The target is a film height of 2.86 Å for TiSnS4 (single layer), with a tolerance of 0.01 Å, and the setting to be varied is the biaxial strain in its plane. The calculations are done with PBE in GPAW 26.7.0. For this question, the available settings are 0, +1.2, +2.4 and +4.8 %. Runs at any setting in between cannot be made.

As a starting point, a run at 0 % yields 2.90 Å.

The search began at one of the two extreme settings, and the value obtained there was too high. This leaves only the settings on a single side as options, and +1.2 % was run next. It gave 2.86 Å.

With this result the target of 2.86 Å is met within the tolerance, and the search ends.